Screening of crystals that contain cadmium for effective electron mass

The task is to identify which of 12 crystals that contain cadmium has an effective electron mass of 0.312 mₑ, within 0.010 mₑ. The effective electron mass is calculated for one candidate at a time with PBE in VASP.

The table below lists the band gap of each candidate, as known from earlier calculations.

| candidate | band gap (eV) |
|---|---|
| Zn5CdO6 (P-4m2) | 0.34 |
| Tl2CdSnTe4 (I-42m) | 0.43 |
| Cd3PbSeS3 (P3m1) | 1.05 |
| Cs2Y2Cd2TeSe5 (Amm2) | 1.94 |
| ZnBe5Cd3Hg3S12 (P31m) | 0.81 |
| HfCd2O4 (Pbam) | 1.37 |
| Zn2Cd2HgSe3S2 (Cm) | 0.42 |
| Al2CdS4 (I-4) | 2.72 |
| Mg3Cd5O8 (Pm) | 0.63 |
| Cd2PbF6 (I4/mmm) | 2.59 |
| MgCd2WO6 (I4/m) | 1.70 |
| ZnCdSnO4 (Pmma) | 0.38 |

Among crystals that contain cadmium, a larger band gap has in earlier results mostly gone with a larger effective electron mass. The choice of candidates is guided accordingly.

For Cd3PbSeS3, the first candidate, the calculated effective electron mass is 0.261 mₑ.

To raise the result, the next crystal has a larger band gap: HfCd2O4, at 1.37 eV. Its calculation gives 0.233 mₑ.

Against the expected tendency, HfCd2O4 gives a result further from the target. The band gap evidently does not determine the outcome on its own, and the search proceeds. Since the result falls short of the target, the next candidate should have a larger band gap. This is MgCd2WO6 (1.70 eV), which gives 0.317 mₑ.

This is the crystal in question, and no further candidates are examined.